The task is to find, among 8 crystals of space group P3, one with a band gap of 5.41 eV to within 0.08 eV. I run HSE06 in the unnamed plane-wave code for one candidate after another. The volume per atom of each candidate is known from earlier calculations and is listed below.

| candidate | volume per atom (Å³) |
|---|---|
| Ba2AlGa3O8 | 15.729 |
| Ba2Al3InO8 | 15.927 |
| Ba2ScAl3O8 | 15.790 |
| Ba2GaFe3O8 | 16.459 |
| Ba2Al3FeO8 | 15.312 |
| Ba2GaIn3O8 | 18.526 |
| Ba2Sc3GaO8 | 18.416 |
| Ba2Al3GaO8 | 15.177 |

The choice follows what earlier results show for crystals of space group P3, namely that the band gap tends to fall as the volume per atom rises.

For Ba2GaIn3O8, the first candidate, the band gap comes out as 3.18 eV. Since this falls short, the next candidate should have a smaller volume per atom. I choose Ba2Al3GaO8, at 15.177 Å³, and get 5.41 eV. This crystal meets the target, and I end the search.